## Which value of the strain along [100] under uniaxial stress gives ZrHfSi2O8 (C222) the required maximum zone-centre phonon frequency without LO shift

In this exercise we ask at which strain along [100] under uniaxial stress the maximum zone-centre phonon frequency without LO shift of ZrHfSi2O8 (C222) reaches 882.97 cm⁻¹, within 0.40 cm⁻¹. We answer it with PET-OMAD-S calculations in UPET. The available settings are limited to -1, -0.5, 0, +0.5 and +1 %.

We start at 0 %. The result is 886.94 cm⁻¹.

That is too high. From one run we cannot tell which way to go, so we try +1 % next. It gives 882.89 cm⁻¹.

That is within the tolerance of the target, so no further runs are needed.

For the record, interpolation between the runs puts exactly 882.97 cm⁻¹ at roughly +0.980 %.